### Adjusting the pressure to set the elastic constant C12 of KF (rock salt)

We look for the pressure that brings the elastic constant C12 of KF (rock salt) to 23.43 GPa, with a tolerance of 1.00 GPa. The calculations use PET-OMAD-S as implemented in UPET. Runs are only possible at the following settings: 0, 5, 10 and 15 GPa.

Our first run is at 0 GPa and gives 13.95 GPa. With the first run already at an end of the range and its value too low, there was just one direction left to go. Moving that way to 10 GPa gave 28.03 GPa. A linear estimate from the last two results puts the target near 6.7 GPa. We therefore run at 5 GPa, the closest available setting, and obtain 23.41 GPa. This meets the tolerance, and the search ends here, having taken three runs in total.